Finding a crystal with a set formation energy among crystals that contain nitrogen

Using PBE in VASP, I calculate the formation energy of one candidate at a time, looking among 8 crystals that contain nitrogen for a value of -0.506 eV/atom within 0.050 eV/atom. For each candidate, the volume per atom is already known from earlier calculations:

```json
[
  {"candidate": "HgSiPN", "structure": "P3m1", "volume per atom (Å³)": 17.75},
  {"candidate": "ZrHf2TiN4", "structure": "Pmm2", "volume per atom (Å³)": 11.36},
  {"candidate": "Al3InAsPN2", "structure": "Pm", "volume per atom (Å³)": 17.19},
  {"candidate": "Y6AlGaN8", "structure": "C2/m", "volume per atom (Å³)": 13.32},
  {"candidate": "Si2GeSn2CN8", "structure": "Pm", "volume per atom (Å³)": 12.10},
  {"candidate": "Al5As2PN2", "structure": "R3m", "volume per atom (Å³)": 17.38},
  {"candidate": "Y2ScAl3N6", "structure": "Pmmm", "volume per atom (Å³)": 11.55},
  {"candidate": "Ga5As4N", "structure": "R3m", "volume per atom (Å³)": 21.34}
]
```

For crystals that contain nitrogen, earlier results show volume per atom and formation energy mostly rising together: a larger volume per atom usually means a higher formation energy. I pick candidates accordingly. Starting with ZrHf2TiN4, I obtain -1.731 eV/atom. Below the target, so the next candidate should have a larger volume per atom. HgSiPN, at 17.75 Å³, gives 0.157 eV/atom. Too high. I pick Y6AlGaN8, with a smaller volume per atom of 13.32 Å³, and get -1.341 eV/atom. Too low. I pick Al5As2PN2, with a larger volume per atom of 17.38 Å³, and get -0.493 eV/atom. It matches the target of -0.506 eV/atom, and I stop after four runs.